The task: find the pressure at which Hg2GeSnO5 (P3m1) has a density of 9.12 g/cm³, give or take 0.04 g/cm³. Each trial is a PBE+D3(BJ) calculation run in VASP. Keep in mind that results can be obtained for 0, 1.5, 3 and 4.5 GPa only, so those are the settings we can check.

Run one is at 0 GPa and yields 8.39 g/cm³. So far the result is too low. Here it helps that pressure raises the density. Following that, we move to 3 GPa, which gives 8.91 g/cm³. From the last two results, a straight line suggests about 4.2 GPa. So we try 4.5 GPa, the nearest available setting. The result is 9.10 g/cm³. We are within the tolerance now, and the search stops.

To keep track of the steps, the following table gives each run in turn, starting with the first.

```
pressure (GPa)  density (g/cm³)
0                          8.39
3                          8.91
4.5                        9.10
```